**A target mean nearest-neighbour distance among crystals that contain selenium**

Here we have 12 crystals that contain selenium, and we want the one whose mean nearest-neighbour distance is 2.3846 Å, give or take 0.0100 Å. The mean nearest-neighbour distance of each candidate gets calculated with r2SCAN+D3(BJ) in the unnamed code, one after the other.

For every candidate, we already know the mean atomic mass, listed here:

```
candidate,structure,mean atomic mass (u)
BiSbTeSe2,R3m,123.26
Zn3BeSe4,P-43m,65.13
InAgSe2,I-42d,95.16
MoSe2,R3m,84.63
Mg2SeS,P-4m2,39.91
Pt2Te2SeS,P3m1,126.07
Al4Se3S,P3m1,47.11
ZrHf3Se12,Cm,98.40
H16Se2C11,P-1,10.56
Zn6Se5S,R3,68.27
HfPtSe3S,P3m1,107.09
Zn2SeS,P3m1,60.45
```

So for crystals that contain selenium, earlier results say the mean atomic mass and the mean nearest-neighbour distance mostly rise together. A higher mean atomic mass tends to mean a larger mean nearest-neighbour distance, and we pick on that basis.

First up is H16Se2C11, at 1.1874 Å. The result lies below the target. The next candidate therefore has a higher mean atomic mass, namely HfPtSe3S at 107.09 u, and gives 2.5450 Å. A linear estimate from the last two results suggests a mean atomic mass of roughly 95.69 u. The nearest remaining candidate is InAgSe2, with 95.16 u, and it gives 2.6077 Å. That didn't go as expected. With InAgSe2 we landed further from the target, so clearly the mean atomic mass isn't all that matters. Since the value is above the target, the next candidate has a lower mean atomic mass: MoSe2 at 84.63 u, giving 2.5248 Å. A straight line through the last two results puts the target at a mean atomic mass of about 66.82 u. Of the candidates left, Zn6Se5S is nearest, at 68.27 u, and gives 2.3914 Å. This is the crystal that meets 2.3846 Å, and we stop.